### Finding a crystal with a set mean nearest-neighbour distance among crystals of space group P-6m2

Of 10 crystals of space group P-6m2, we looked for one with a mean nearest-neighbour distance of 3.054 Å to within 0.020 Å, calculating the mean nearest-neighbour distance with MACE-MPA-0 in MACE for one candidate at a time.

For guidance, the mean atomic mass was already available for every candidate, as listed.

| candidate | mean atomic mass (u) |
|---|---|
| MnAl9HgMo | 49.53 |
| Fe3Mo3Sn2 | 86.60 |
| MgIn2SnO6 | 46.86 |
| SrPbP | 108.60 |
| Mg2Cu4SiSn | 56.20 |
| Co2Cu | 60.47 |
| TaW2MoP4 | 96.06 |
| MnFe3 | 55.62 |
| Sc2CdSnO6 | 41.70 |
| AlCo3 | 50.95 |

Earlier results for crystals of space group P-6m2 showed that those with a higher mean atomic mass mostly had a larger mean nearest-neighbour distance, and this guided the choice.

We started with MnFe3, which gave 2.435 Å. Too low: the next choice was SrPbP, whose mean atomic mass was higher at 108.60 u. The result was 3.047 Å. This was the crystal being looked for, and the search ended there.